## Which biaxial strain in the (111) plane brings ZnO (zinc blende) to the wanted maximum zone-centre phonon frequency without LO shift?

This report tracks a search: we vary the biaxial strain in the (111) plane for ZnO (zinc blende) until its maximum zone-centre phonon frequency without LO shift reaches 365.2 cm⁻¹ within 2.0 cm⁻¹, calculating with PBEsol in GPAW 26.7.0. We restrict the search to -1.5, 0, +1.5 and +3 %, since the setup allows runs at these settings only.

At 0 %, the first calculation yields 385.4 cm⁻¹. This is too high, and one run does not show which way to go, so we make a second run at -1.5 %. It gives 403.4 cm⁻¹. By a linear estimate, the target lies at about +1.7 %. The run at +1.5 %, the nearest available setting, gives 373.1 cm⁻¹. The direction is right and the step too small. We go on to +3 % and get 365.2 cm⁻¹. The result matches 365.2 cm⁻¹ within the tolerance, and the search stops after four runs.

The following table collects every run from the steps above in the order we carried them out.

| strain (%) | max. phonon at Γ, no LO shift (cm⁻¹) |
|---|---|
| 0 | 385.4 |
| -1.5 | 403.4 |
| 1.5 | 373.1 |
| 3 | 365.2 |